We seek a crystal with a density of 6.7 g/cm³, within 0.1 g/cm³, among 11 crystals of space group C2/m. Each candidate is calculated in turn with PET-MAD-S 1.6+D3(BJ), using UPET.

The candidates and their known mean atomic masses are listed below.

```
candidate     mean atomic mass (u)
WMoS4                        68.01
ScGaN2                       35.67
ScInN2                       46.95
AlIn3N4                      53.43
Hf3TiSe8                    101.26
Rb4PdPtC4                    69.14
ScAlN2                       24.99
Y2Sc2InN5                    45.26
Bi2Sb4Te7Se2                130.41
KHgSe                       106.22
Bi4Te3Se3                   145.56
```

The choice among candidates rests on a trend seen earlier for crystals of space group C2/m. There, a higher density mostly accompanies a higher mean atomic mass.

The search starts with KHgSe, which gives 5.8 g/cm³. Since the result is too low, a candidate with a higher mean atomic mass is chosen. Bi4Te3Se3 has a mean atomic mass of 145.56 u and gives 7.6 g/cm³. The last two results define a straight line that meets the target at a mean atomic mass near 125.89 u. The candidate Bi2Sb4Te7Se2, with 130.41 u, comes closest. The calculation gives 6.7 g/cm³. At 6.7 g/cm³, the value for Bi2Sb4Te7Se2 is close enough to 6.7 g/cm³. The search is complete after three runs.